### Which of the crystals that contain sulfur meets a set effective hole mass

This search looked for an effective hole mass of 0.86 mₑ, within 0.02 mₑ, among 9 crystals that contain sulfur. The effective hole mass was computed candidate by candidate with EV93 in VASP. The crystal structures had been relaxed with r2SCAN before these calculations. Earlier calculations had already given the band gap for every candidate. These values are shown in the table.

```
candidate           band gap (eV)
MgGeSnS3 (P3m1)              0.52
Sr2Au2SeSF2 (P4mm)           0.79
MgCdSnS3 (P3m1)              0.92
LiAlS2 (I-42d)               4.28
MgSnPbS3 (P3m1)              0.51
AlGaAu2S4 (I-4)              0.94
LiGaS2 (I-42d)               3.71
Mg2CdSeS2 (Cmc2_1)           3.13
In2TeS4 (I4/m)               1.94
```

Earlier results for crystals that contain sulfur showed that those with a larger band gap mostly had a larger effective hole mass. This trend guided the choice of candidates.

1. The first calculation, for LiGaS2, returned 0.71 mₑ.
2. Since the value fell short of the target, LiAlS2 was chosen for its larger band gap of 4.28 eV. Its result was 0.85 mₑ.

With this result inside the tolerance, the crystal was identified and no further candidates were examined. The search used two runs.